Target: an elastic constant C13 of 139 GPa (within 1 GPa) for GaAl3N4 (P-4m2). The strain along [001] under uniaxial stress is varied and each setting is calculated with PBEsol in Quantum ESPRESSO 7.5. The entries for this crystal cover 0, +1, +2 and +3 % and no other settings.

First run: 0 %, giving 156 GPa. A value above the target at the end of the range leaves only one direction open. The run with +1 % comes next and gives 151 GPa. A straight line through the last two runs reaches the target at about +3.4 %. The nearest available setting, +3 %, gives 139 GPa. The result lies within the tolerance, and the search stops here.